This section asks one question. What share of Sn replaced by Ga gives GeSn3 (P2/m) a density of states near the Fermi level of 0.082 states/eV per atom, within 0.008 states/eV per atom? Runs with r2SCAN+SOC in the unnamed code settle it. A separate relaxation with LDA gave the crystal structures used here. We can compute results at 0, 4.17, 8.33 and 16.67 %, and at no other setting.

First, a run at 8.33 %. It gives 0.163 states/eV per atom.

This is too high. One run does not show which way to go. So a second run is made at 4.17 %. It gives 0.121 states/eV per atom.

A linear estimate from the last two runs points to about 0.3 %. We run the closest setting, 0 %, and get 0.081 states/eV per atom.

This is within the tolerance, and the search ends.

All runs described above are listed here in order.

```json
[
  {"share replaced (%)": 8.33, "DOS within 0.4 eV of the Fermi level (states/eV per atom)": 0.163},
  {"share replaced (%)": 4.17, "DOS within 0.4 eV of the Fermi level (states/eV per atom)": 0.121},
  {"share replaced (%)": 0, "DOS within 0.4 eV of the Fermi level (states/eV per atom)": 0.081}
]
```